Which of 10 crystals of space group Pnma has a minimum direct gap of 4.153 eV, within 0.090 eV? The minimum direct gap is calculated with HSE06@PBE in GPAW 26.7.0 for one candidate at a time. Before these calculations, all structures had been relaxed with r2SCAN. The table lists the mean atomic mass of each candidate, known beforehand.

```
candidate  mean atomic mass (u)
CsPbBr3                   116.0
HfO2                       70.2
YGaO3                      41.3
InCdBr3                    93.4
RbPbBr3                   106.5
SrZrO3                     45.4
CaInBr3                    78.9
KPbBr3                     97.2
CsSnBr3                    98.3
NaTaO3                     50.4
```

The choice relies on earlier results for crystals of space group Pnma: where the mean atomic mass is higher, the minimum direct gap is mostly smaller. The search begins with CaInBr3, which gives 3.593 eV. The value is too low. NaTaO3, with a lower mean atomic mass of 50.4 u, comes next and gives 4.090 eV. With a target of 4.153 eV, this crystal meets the criterion, and no further crystals are needed.